Target: a volume per atom of 27.400 Å³ ± 0.060 Å³ for Ga4Te3S (P3m1), by adjusting the biaxial strain in the (0001) plane. Calculations: PET-OMat-S+D3(BJ), UPET 0.3.1. Runs are restricted to -3, -2, -1 and 0 %, and no other settings can be requested.

A first run at 0 % yields 27.790 Å³. Stretching a crystal usually gives it more volume. With the value so far too high, the search continues at -1 %, which yields 27.401 Å³. That is close enough to the target of 27.400 Å³, and no further runs are needed.